# Finding the biaxial strain in the (100) plane at which SiGe2C (P-4m2) reaches a target density

We wanted to find the biaxial strain in the (100) plane at which the density of SiGe2C (P-4m2) came to 4.696 g/cm³, within 0.010 g/cm³, and answered this with LAK calculations in VASP. The available settings were -2, -1, 0, +1 and +2 %, and no calculations were made between or beyond them.

We began at -1 % and obtained 4.624 g/cm³. At this stage the value was too low. It is known that stretching a crystal usually lowers its density. The search therefore continued with -2 %, and the result was 4.696 g/cm³. This was within the tolerance of the target, and the search ended after two runs.